I looked for a crystal among 13 crystals that contain selenium with a volume per atom of 21.50 Å³ within 0.40 Å³, calculating one candidate at a time with MS0 in VASP. The table gives the known mean atomic mass of each candidate.

| candidate | structure | mean atomic mass (u) |
|---|---|---|
| GaSe | I4/mmm | 74 |
| NaInCd2Se4 | I-42m | 85 |
| In2AgAsSe2 | I-4m2 | 95 |
| InSe | I4/mmm | 97 |
| LiInCd2Se4 | I-42m | 83 |
| HgSe | zinc blende | 140 |
| InCd2AgSe4 | I-42m | 95 |
| InCd2AuSe4 | I-42m | 107 |
| Zn4Se3S | P-43m | 66 |
| WMoSe6 | P4/n | 94 |
| InCd2CuSe4 | I-42m | 90 |
| BeAg2SnSe4 | I-42m | 82 |
| P2SeO2 | I4/mmm | 35 |

For crystals that contain selenium, earlier results show a larger volume per atom mostly in those with a higher mean atomic mass. The search follows this.

First candidate: InCd2AuSe4, giving 28.12 Å³. Above the target. BeAg2SnSe4 has a lower mean atomic mass, 82 u, and gives 24.35 Å³. A linear estimate through the last two results puts the mean atomic mass at about 63 u. The nearest remaining crystal, Zn4Se3S at 66 u, gives 22.02 Å³. The result is above the target, so I took P2SeO2, with a lower mean atomic mass of 35 u. It gives 12.56 Å³. The search is finished without a match. Going by the results so far and the rule that guided the search, the mean atomic mass of the wanted crystal should lie between 35 u and 66 u, and none of the untried candidates lies in that range. The closest result was that of Zn4Se3S, at 22.02 Å³. This took four runs in total.